Out of 15 crystals of three elements, we want the one with a minimum direct gap of 1.12 eV, within 0.10 eV. Candidates are calculated in turn with WC, using Quantum ESPRESSO. The atoms sit where a prior PBEsol relaxation put them. Listed below is the known mean atomic mass for each of the candidates.

\begin{tabular}{lrr}
\hline
candidate & structure & mean atomic mass (u) \\
\hline
YInO3 & P3m1 & 50.34 \\
CuBiO2 & P2\_1/m & 76.13 \\
ZnWO4 & P2/c & 52.20 \\
NaHF2 & R-3m & 15.50 \\
YAl2N3 & Immm & 30.82 \\
Ga2CdO4 & R3m & 45.12 \\
ZrHfO4 & Cmmm & 55.62 \\
Al2AsP & P-4m2 & 39.96 \\
ZrTiO4 & P-4m2 & 33.85 \\
LiNbO3 & R-3c & 29.57 \\
ZrCoBi & half-Heusler & 119.71 \\
Li8SnO6 & R-3 & 18.01 \\
HgPtS2 & P3m1 & 114.95 \\
Ta3NbO10 & Amm2 & 56.84 \\
YNbO4 & C2/c & 40.97 \\
\hline
\end{tabular}

Among crystals of three elements, a higher mean atomic mass has mostly gone with a smaller minimum direct gap in earlier results. That guides which candidate we try.

The first candidate is Ta3NbO10, and its minimum direct gap comes out as 2.80 eV.

That is too high, so the next pick has a higher mean atomic mass: CuBiO2, at 76.13 u. It gives 1.14 eV.

That matches the target 1.12 eV within the tolerance, so this is the crystal we wanted.